# A target volume per atom among crystals of space group P-4m2

The task is to find, among 10 crystals of space group P-4m2, one with a volume per atom of 26.4 Å³, give or take 0.7 Å³. Each candidate is calculated in turn with PBE in the unnamed code. The following table lists the known mean atomic mass of each candidate:

| candidate | mean atomic mass (u) |
|---|---|
| Zr2Si2C | 50 |
| Si7B | 26 |
| Al3BAs2 | 40 |
| Be3TeSe2 | 52 |
| Cd5HgTe6 | 127 |
| In4Sb3As | 112 |
| CdHgS2 | 94 |
| Be4Se3 | 39 |
| InReSb2Te | 134 |
| BaPtPbSe3 | 129 |

Earlier results for crystals of space group P-4m2 show a pattern. Those with a higher mean atomic mass mostly have a larger volume per atom. That helps steer the search.

Starting with InReSb2Te, we get 28.4 Å³. The result is too high. The next pick is Cd5HgTe6, with a lower mean atomic mass of 127 u. It returns 36.3 Å³. The guide misleads here. The result for Cd5HgTe6 moved away from the target, showing that the mean atomic mass is not everything. We keep going. Since the value is too high, the next candidate is Be3TeSe2, with a lower mean atomic mass of 52 u. Its result is 19.1 Å³. By a linear estimate, the target sits at a mean atomic mass of about 84 u. The best match left is CdHgS2, whose mean atomic mass is 94 u. The calculation gives 26.4 Å³. This crystal matches 26.4 Å³ closely enough. The search is over.